# Finding a wanted formation energy among crystals that contain strontium

Among 13 crystals that contain strontium, I wanted to find one with a formation energy of -3.0503 eV/atom, allowing 0.1000 eV/atom. Rather than calculating all of them, I computed the formation energy with PBE in the unnamed code for one candidate after another.

I begin with the volume per atom of the candidates, known from earlier calculations and given in the table below.

| candidate | structure | volume per atom (Å³) |
|---|---|---|
| Sr3CaHg2Sn2 | P-4m2 | 32.0 |
| Sr2HfRuO6 | P4/mmm | 13.3 |
| SrCaO2 | R-3m | 15.8 |
| SrZnO2 | Pnma | 14.2 |
| BaSrRuSnO6 | I-4 | 13.6 |
| BaSrHfPbO6 | Pmm2 | 15.3 |
| BaSrTi2O6 | R3m | 12.8 |
| Sr3Nb2CdO9 | P-3m1 | 14.3 |
| Sr3EuSi8 | R32 | 23.2 |
| SrZrHfPbO6 | I-4 | 14.2 |
| SrCaSn2O6 | P4/mmm | 13.6 |
| BaSr3 | Fm-3m | 56.3 |
| Sr4TaAlO8 | C2/m | 14.0 |

Earlier results for crystals that contain strontium show that those with a larger volume per atom mostly have a higher formation energy. I use this to guide the choice of the next candidate.

1. For BaSrHfPbO6, the first candidate, I obtain -2.4604 eV/atom.
2. Too high. The next choice is therefore BaSrTi2O6, with a smaller volume per atom of 12.8 Å³. Its result is -3.1157 eV/atom.

With this, I have found the crystal sought. The search took two runs.